Using PBEsol in VASP 6.6.1, we searched for the share of Li replaced by Cs that brings the Young's modulus of LiF (rock salt) to 46.8 GPa, with a tolerance of 4.0 GPa. Only the settings 0, 25, 50, 75 and 100 % were available for runs, and no values between them have been computed.

At 75 %, the first calculation returned 31.9 GPa. The result lay too low. To learn which way to move, we ran a second calculation at 50 %, giving 36.4 GPa. That step was in the right direction but fell short, and going on to 25 % gave 45.6 GPa. That is close enough to the target of 46.8 GPa, and no further runs were needed.